**Search among crystals that contain lithium for a target minimum direct gap**

Which of 13 crystals that contain lithium has a minimum direct gap of 1.3 eV, within 0.2 eV? I calculated the minimum direct gap with PBE in VASP, one candidate at a time. The table below lists the formation energy of each candidate, taken from earlier calculations.

```
candidate            formation energy (eV/atom)
LiAgIBr (R3m)                           -0.8748
LiAlO2 (P6_3/mmc)                       -2.5322
LiCuO (Cmme)                            -1.0890
CaLiInF6 (P-31c)                        -3.0892
LiTlF4 (R-3m)                           -2.1242
BaLi2MgP2O8 (P-3)                       -2.6406
Li2TaNbO6 (P4/mmm)                      -2.5175
Li5ZrP3 (C2/c)                          -0.8208
Li2PdP2O7 (Imma)                        -2.0081
Li3PS4 (I-42m)                          -0.9401
LiTi2BiO6 (Pmm2)                        -2.4839
CsLiCrO4 (F-43m)                        -2.0959
NaLi3Ta2Nb2O12 (Cm)                     -2.5229
```

For crystals that contain lithium, earlier results indicate that a higher formation energy mostly goes with a smaller value of minimum direct gap, and I chose the candidates with this in mind.

1. My first calculation was for NaLi3Ta2Nb2O12. The result is 3.6 eV.
2. Too high, so I looked for a higher formation energy and took LiCuO (-1.0890 eV/atom). The result is 1.3 eV.

I therefore take this crystal as the answer to the search, after two runs in total.